**Finding the pressure that gives ReO3 (ReO3 type) a chosen lattice parameter a**

The question is this. At which pressure does the lattice parameter a of ReO3 (ReO3 type) reach 3.755 Å, within 0.005 Å? We answer it with calculations using SevenNet-0 in SevenNet. Only a fixed set of settings can be run: 0, 5, 10, 15 and 20 GPa.

Our first run is at 0 GPa. It yields 3.793 Å. Here the result is too high. Since pressure usually shortens the lattice parameters, we can tell where to look rather than guess. The next run uses 10 GPa, and it yields 3.744 Å. One side of the target is covered by 0 GPa, the other by 10 GPa. The next run, at 5 GPa, sits between them and gives 3.767 Å. No setting gives a result within the tolerance. The target, 3.755 Å, lies between the results for the neighbours 5 GPa and 10 GPa. The closer of these is 10 GPa, at 3.744 Å. If we interpolate linearly, the target would be reached at about 7.6 GPa.

For reference, all of these runs are collected in the table that follows. They appear in the order in which they were carried out.

```
pressure (GPa)  a (Å)
0               3.793
10              3.744
5               3.767
```